**Which of the crystals of space group P2_1/m that contain oxygen has the wanted band gap?**

Here it is shown how one of 10 crystals of space group P2_1/m that contain oxygen can be found with a band gap within 0.100 eV of 4.934 eV. Each calculation is made with PBEsol in VASP 6.6.1 and covers a single candidate. The table below gives the mean nearest-neighbour distance for each candidate, as obtained in earlier calculations.

\begin{tabular}{lr}
\hline
candidate & mean nearest-neighbour distance (Å) \\
\hline
SrSnO2 & 2.1482 \\
KIO3 & 2.0205 \\
BaZrAl2O6 & 1.8707 \\
KClO3 & 1.7567 \\
SrTiO3 & 1.9498 \\
La2Si2O7 & 1.7624 \\
LuTa3O9 & 1.9572 \\
LuYO3 & 2.1965 \\
Li2H4BrClO2 & 1.4416 \\
ZnSnO2 & 2.0426 \\
\hline
\end{tabular}

Among crystals of space group P2_1/m that contain oxygen, a larger mean nearest-neighbour distance has mostly been found together with a smaller band gap in earlier results. The search is guided by this rule.

The search is started with SrTiO3. Its band gap comes out as 3.950 eV. The result lies below the target. For this reason La2Si2O7 is taken next, as its mean nearest-neighbour distance is smaller (1.7624 Å). A value of 4.932 eV is obtained. Since the result is close enough to the target, 4.934 eV, this crystal is taken as the answer.